Take 9 films with (111) faces. We're looking for a surface energy of 0.86 J/m², to within 0.07 J/m². We compute one candidate at a time, with PBEsol in the unnamed code. Here is what earlier calculations give for the mean nearest-neighbour distance of each candidate.

| candidate | crystal structure | film | mean nearest-neighbour distance (Å) |
|---|---|---|---|
| FeNi3(111) | Cu3Au type | 6.0 Å | 2.436 |
| CoPt3(111) | Cu3Au type | 4.4 Å | 2.605 |
| Ru(111) | fcc | 6.5 Å | 2.603 |
| Cs2TeCl6(111) | Fm-3m | 12.1 Å | 2.780 |
| IrSn2(111) | fluorite | 7.3 Å | 2.720 |
| Ti3Au(111) | Cu3Au type | 11.6 Å | 2.812 |
| TiPt3(111) | Cu3Au type | 6.8 Å | 2.692 |
| ScAl3(111) | Cu3Au type | 11.8 Å | 2.842 |
| TiCo3(111) | Cu3Au type | 6.1 Å | 2.475 |

In films with (111) faces, earlier results link the two the other way round. A larger mean nearest-neighbour distance mostly means a lower surface energy. We let that steer the choice.

First candidate: CoPt3(111). Result: 1.95 J/m². The value is too high, so we move to a larger mean nearest-neighbour distance. We take Cs2TeCl6(111) (2.780 Å) and get 0.06 J/m². Linear estimate: a mean nearest-neighbour distance of about 2.706 Å. Closest remaining: TiPt3(111), at 2.692 Å. Value: 2.12 J/m². The straight line through the last two results hits the target near 2.746 Å in mean nearest-neighbour distance. Of the crystals left, IrSn2(111) is nearest, with 2.720 Å. It comes out at 0.82 J/m². That is within the tolerance of the target. So we have found it, after four runs.